**Finding the strain along [001] under uniaxial stress that gives HfSnO4 (Cmmm) a chosen minimum direct gap**

This example asks at which strain along [001] under uniaxial stress the minimum direct gap of HfSnO4 (Cmmm) equals 2.386 eV, to within 0.010 eV. We answer it by calculations in Elk with PBEsol. Calculations are available only at the following settings: -2.4, -1.2, 0, +1.2 and +2.4 %.

At 0 %, the first calculation gives 2.298 eV.

This is too low, and a single run does not show which way to go. So a second run is made at +2.4 %. It gives 2.188 eV.

A linear estimate from the last two runs puts the target at about -1.9 %. The nearest setting we can use is -2.4 %, and it gives 2.389 eV.

That is close enough to 2.386 eV, and the search stops after three runs.